# Finding the biaxial strain in the (001) plane at which PtIrGe2 (Pmn2_1) reaches a target volume per atom

Using VASP at the PBEsol level, I search for the biaxial strain in the (001) plane that brings the volume per atom of PtIrGe2 (Pmn2_1) to 15.60 Å³, with a tolerance of 0.02 Å³. I could only run calculations at -1.6, -0.8, 0, +0.8 and +1.6 %, so the answer is restricted to these settings.

A first calculation at 0 % results in 15.71 Å³. At this point my result was too high. It is known that stretching a crystal usually gives it more volume, so the next setting I chose was -1.6 %, and it yielded 15.49 Å³. Drawing a straight line through the two most recent results, I place the target at about -0.80 %. The calculation at -0.8 %, the closest setting available, yields 15.60 Å³. The result agrees with 15.60 Å³ within the tolerance, which concluded the search. In total I made three runs.